Using PET-OMat-S+D3(BJ) in UPET, we vary the pressure for FeC5O5 (C2/c) until its lattice parameter c comes to 8.901 Å, within 0.020 Å. Runs are possible only at the following settings: 0, 0.5, 1 and 1.5 GPa.

The search begins with a run at 0 GPa, which gives 9.241 Å.

The current result is too high. We know that pressure usually shortens the lattice parameters, so we move to 1 GPa, and the value there is 8.910 Å.

That is close enough to the target of 8.901 Å, and the search stops.